**Tuning the density of ScAlInN3 (P3m1) by strain along [0001] under uniaxial stress**

The aim is to find the strain along [0001] under uniaxial stress at which the density of ScAlInN3 (P3m1) reaches 5.929 g/cm³, within 0.006 g/cm³. Calculations with PBEsol in Quantum ESPRESSO 7.5 answer this. The set of possible settings was limited to 0, +1, +2 and +3 %.

At +2 %, the calculation yields 5.856 g/cm³.

The result so far is too low. It is known that stretching a crystal usually lowers its density. The next run therefore uses 0 %. It gives 5.932 g/cm³.

The tolerance is met, and the search stops after two runs.

An interpolation between the runs places an exact value of 5.929 g/cm³ near +0.08 %.